# Crystals that contain silicon: matching a target effective hole mass

Target: an effective hole mass of 1.73 mₑ, within 0.04 mₑ. The candidates are 13 crystals that contain silicon. Their effective hole mass is calculated one by one with r2SCAN+rVV10 in VASP. The crystal structures were relaxed beforehand with PBEsol.

Earlier calculations supply the band gap. The table gives it for every candidate.

| candidate | band gap (eV) |
|---|---|
| SiGe5N8 (R-3m) | 2.655 |
| ZrSiC2 (R3m) | 1.240 |
| Ti2SiGeN4O2 (P1) | 2.839 |
| Mg2SiGeN4 (P2_1) | 4.018 |
| ZrSiO4 (P2_12_12) | 3.632 |
| HfSi2SnO8 (Pmmm) | 2.623 |
| Si9Ge (R3m) | 0.695 |
| ScInSi2O7 (C2) | 4.241 |
| Si2SnPbO8 (Pmmm) | 1.426 |
| Zr2HfSiO8 (Pmm2) | 2.425 |
| Zr3Si3N8 (R3) | 2.894 |
| TiSi3O8 (Immm) | 2.242 |
| Hf2TiSiO8 (Imm2) | 2.709 |

The candidates are crystals that contain silicon. For such crystals that contain silicon, earlier results link a larger band gap with a larger effective hole mass in most cases. The choice relies on this link.

Ti2SiGeN4O2 is calculated first. Its effective hole mass is 1.82 mₑ. That is too high. The next candidate has a smaller band gap. It is SiGe5N8, with a band gap of 2.655 eV. It gives 0.76 mₑ. The value falls short. A larger band gap should help. Hf2TiSiO8 has 2.709 eV and gives 1.76 mₑ. That is the crystal looked for. No further candidates are needed.